We seek the pressure at which the shear modulus of MoC (WC type) comes to 262.8 GPa, within 0.8 GPa. Each run is a calculation with PBEsol in VASP 6.6.1. Calculations can be run only at the settings 0, 2.5, 5 and 10 GPa.

At 0 GPa, the calculation yields 257.3 GPa. The opening run sat at one end of the range of settings. Its value is too low. This leaves only the settings on one side. The search continues with 2.5 GPa, which yields 261.4 GPa. The value moved toward the target without reaching it. We therefore go on to 5 GPa, which yields 265.4 GPa. The search ends without a setting that meets the tolerance. The target of 262.8 GPa is bracketed by the results for 2.5 GPa and 5 GPa, which are neighbours. Of these, 2.5 GPa comes closest, with 261.4 GPa. Between the two results, a straight line meets the target near 3.4 GPa.

All of these runs are collected in the following table. They appear in the order in which they were carried out.

| pressure (GPa) | shear modulus (GPa) |
|---|---|
| 0 | 257.3 |
| 2.5 | 261.4 |
| 5 | 265.4 |